**Tuning the density of Ba2HfTiO6 (P4/mmm) by biaxial strain in the (100) plane**

The task is to locate the biaxial strain in the (100) plane for which the density of Ba2HfTiO6 (P4/mmm) equals 7.28 g/cm³, with a tolerance of 0.02 g/cm³. All runs use r2SCAN in the unnamed code. Calculations are available only at -1.6, -0.8, 0, +0.8 and +1.6 %, so the question can be answered only for these settings.

Starting at +0.8 %, the calculation returns 7.19 g/cm³. It is known that stretching a crystal usually lowers its density. With the current value too low, the search therefore continues at 0 %, where the result is 7.27 g/cm³. Since the target of 7.28 g/cm³ is met within the tolerance, the search stops here.